This search seeks the strain along [11-20] under uniaxial stress at which the volume per atom of SiO2 (P6_222) equals 13.45 Å³ within 0.01 Å³, computed with Vashishta in LAMMPS 22 Jul 2025. The accessible settings are restricted to -2, -1, 0, +1 and +2 %.

A first calculation at 0 % yields 13.33 Å³. With the value too low, the next step follows from physics: stretching a crystal usually gives it more volume. Hence +1 %, giving 13.38 Å³. From a straight line through the last two points, the target lies near +2.4 %. The run at +2 %, closest to it, yields 13.45 Å³. This satisfies the tolerance, and the search is complete after three runs.

The table below lists every run in chronological order.

| strain (%) | volume per atom (Å³) |
|---|---|
| 0 | 13.33 |
| 1 | 13.38 |
| 2 | 13.45 |